# Finding the strain along [11-20] under uniaxial stress at which Ca3Zn6BiAs3P2 (P31m) reaches a given band gap

At what strain along [11-20] under uniaxial stress does the band gap of Ca3Zn6BiAs3P2 (P31m) reach 0.369 eV, to within 0.008 eV? We answer this with calculations using PBEsol in SIESTA. Before these calculations, the structures were relaxed with PBE, a different method. Runs are available only at -1.6, -0.8, 0, +0.8 and +1.6 %, and no intermediate settings may be used.

At -0.8 %, the starting point, the result is 0.396 eV. We are above the target and do not yet know the direction to move in, so we calculate at 0 % as well and get 0.372 eV. This is within the tolerance of the target, so the search ends here.